### Finding the biaxial strain in the (010) plane that gives K2SnTe3 (Cmce) a target density

We want to find the biaxial strain in the (010) plane at which K2SnTe3 (Cmce) has a density of 4.46 g/cm³, to within 0.01 g/cm³, using PBE+D3 in SIESTA. Runs are only possible at the following settings: -2.25, -1.5, -0.75 and 0 %.

The search begins at 0 %, where the value is 4.37 g/cm³. Our current value is too low. Physics points the way here: stretching a crystal usually lowers its density. Following that, we moved to -1.5 % and obtained 4.46 g/cm³. That is close enough to the target of 4.46 g/cm³, and no further runs are needed.